For AlP (zinc blende), the biaxial strain in the (001) plane that gives a volume per atom of 20.483 Å³, within 0.040 Å³, is sought with PBEsol calculations in VASP. The search is limited to runs at -2, -1, 0, +1 and +2 %.

A first calculation at −1 % yields 20.268 Å³. It is known that stretching a crystal usually gives it more volume. With the current value too low, the next setting is +1 %, giving 20.662 Å³. On a straight line through the last two points, the target lies at about +0.1 %. A run at the nearest setting, 0 %, gives 20.470 Å³. That is close enough to 20.483 Å³, within tolerance, so no further run is made.